Calculations with PET-OMat-S in UPET 0.3.1 were used to find the share of Te replaced by Se giving ZnBe2CdTe4 (Cm) a bulk modulus of 46.8 GPa, within 0.6 GPa. The set of settings was fixed in advance at 0, 25, 50, 75 and 100 %, so runs could be made at these values only.

A first run at 75 % gave 55.6 GPa.

The result exceeded the target, but a single run gave no direction. A second run at 25 % gave 49.3 GPa.

A linear estimate from the last two runs put the target at about 5 %. The run was made at 0 %, the nearest available, and gave 46.6 GPa.

The value lay within the tolerance, which ended the search.